**Search among crystals that contain iron for a wanted formation energy**

Aim: among 11 crystals that contain iron, find one with a formation energy of -0.25 eV/atom, within 0.06 eV/atom. Candidates are calculated one by one with PBE in the unnamed plane-wave code. Earlier calculations give the following mean nearest-neighbour distance for the candidates.

```
candidate            mean nearest-neighbour distance (Å)
Tl2FePb2O6 (I4/mmm)                                2.246
Fe2NiAu (P2/m)                                     2.612
Mn7FeNi8 (Fmmm)                                    2.511
Fe3Co (Cmmm)                                       2.455
Lu2Fe3Si5 (Ibam)                                   2.410
La2Fe3Ru3Si4 (P2/m)                                2.509
InFeCo4NiSb (R3m)                                  2.537
NaFeAsO4 (Pnma)                                    1.857
FeCo (C2/m)                                        2.443
FeCuSeO (P3m1)                                     2.095
HfZnFe2O6 (R3)                                     1.971
```

Earlier results for crystals that contain iron show that a larger mean nearest-neighbour distance mostly goes with a higher formation energy. This guides the choice of the next candidate. Starting with Tl2FePb2O6, the formation energy comes out as -0.83 eV/atom. Being below the target, this result points to a crystal with a larger mean nearest-neighbour distance. Fe3Co, whose mean nearest-neighbour distance is 2.455 Å, gives -0.01 eV/atom. Linear estimate from the last two results: mean nearest-neighbour distance about 2.394 Å. Closest remaining candidate Lu2Fe3Si5 (2.410 Å) gives -0.66 eV/atom. A larger mean nearest-neighbour distance should raise the result. Candidate FeCo (2.443 Å) gives -0.03 eV/atom. Search ended without a match after four runs. From the results so far and the search rule, the wanted crystal should have a mean nearest-neighbour distance between 2.410 Å and 2.443 Å, but no untried candidate falls in that range. Closest result: FeCo, at -0.03 eV/atom.